The surface energy across films with (10-10) faces and how to locate a target value

The task is to find, among 13 films with (10-10) faces, one whose surface energy is 0.778 J/m² to within 0.100 J/m². Each candidate is calculated in turn with SevenNet-l3i5 in SevenNet 0.13.0.

The following table gives the mean nearest-neighbour distance for each candidate, as obtained in earlier calculations.

| candidate | crystal structure | film | mean nearest-neighbour distance (Å) |
|---|---|---|---|
| Al(10-10) | hcp | 12.3 Å | 2.798 |
| Lu4Zn2CuIr(10-10) | R-3m | 5.5 Å | 2.742 |
| TaMoN2(10-10) | P-3m1 | 7.5 Å | 2.098 |
| CrMo3N4(10-10) | P-3m1 | 9.7 Å | 2.089 |
| MgGa3Ni4(10-10) | R-3m | 5.9 Å | 2.435 |
| Nb2CN(10-10) | P-3m1 | 10.4 Å | 2.177 |
| Cr2C(10-10) | P-3m1 | 12.1 Å | 1.949 |
| Ti2GaC(10-10) | P6_3/mmc | 10.5 Å | 2.251 |
| CoCu3Sn4(10-10) | P-3m1 | 7.0 Å | 2.543 |
| AlInAs2(10-10) | P-3m1 | 10.0 Å | 2.671 |
| TiVC2(10-10) | R-3m | 5.2 Å | 1.963 |
| CdTe(10-10) | wurtzite | 8.1 Å | 2.803 |
| MgTe(10-10) | NiAs type | 10.9 Å | 2.946 |

We can use what is known about films with (10-10) faces. In earlier results, those with a larger mean nearest-neighbour distance mostly had a lower surface energy, and we choose the next candidate accordingly.

Our first calculation is for TiVC2(10-10), with a result of 3.416 J/m².

Too high. We therefore choose CdTe(10-10), with a larger mean nearest-neighbour distance of 2.803 Å, and obtain 0.162 J/m².

Drawing a straight line through the two latest results, we expect the target at a mean nearest-neighbour distance of about 2.644 Å. We take AlInAs2(10-10), at 2.671 Å, and obtain 0.443 J/m².

From the last two results, a straight line suggests a mean nearest-neighbour distance of roughly 2.514 Å. Among the candidates still open, CoCu3Sn4(10-10) is closest with 2.543 Å. It gives 0.712 J/m².

This crystal is the one we were looking for, since its result lies within the tolerance of the target.